At what share of Al replaced by Ga does the Debye temperature of AlAgS2 (P3m1) equal 323.8 K to within 5.0 K? This is determined by r2SCAN calculations in VASP. The set of permitted settings is restricted to 0, 33.3, 66.7 and 100 %.

The search begins at 0 %, where the value obtained is 350.2 K. An extreme setting was used first and gave a value above the target. The search is thus confined to the settings on the opposite side, of which 33.3 % is taken next. It yields 322.1 K. The tolerance is met, and no further runs are needed. The search took two runs. Linear interpolation between the runs places the exact value of 323.8 K at about 31.3 %.